The pressure is sought at which the lattice parameter a of NbWMo2S8 (Pmm2) reaches 3.149 Å, within 0.004 Å. This is answered by calculations with GFN1-xTB in tblite. Available settings: 0, 1.5, 3 and 6 GPa. No other settings can be run.

A first run at 1.5 GPa gives 3.203 Å. 3 GPa is chosen next. The reason is that the current value is too high and pressure usually shortens the lattice parameters. The run at 3 GPa gives 3.183 Å. The last two runs are joined by a straight line. It meets the target at about 5.5 GPa. At 6 GPa, the nearest setting, 3.148 Å is found. This is within the tolerance, and the search ends.